This part concerns AlBN2 (Pmm2). Using rev-vdW-DF2 calculations in Quantum ESPRESSO 7.5, I search for the pressure at which its lattice parameter c is 9.993 Å, give or take 0.001 Å. Runs are possible only at 0, 1.5, 3 and 4.5 GPa, so the answer has to come from these settings.

At 0 GPa I get 10.002 Å. The value so far was too high. Since pressure usually shortens the lattice parameters, I moved to 3 GPa, on the side this points to, and obtained 9.984 Å. Fitting a line to the last two runs puts the target at about 1.5 GPa, so I went to 1.5 GPa as the nearest setting. It gives 9.993 Å. This is within the tolerance, so I stopped the search after three runs.

For reference, here are the runs from this report in the order in which I carried them out.

| pressure (GPa) | c (Å) |
|---|---|
| 0 | 10.002 |
| 3 | 9.984 |
| 1.5 | 9.993 |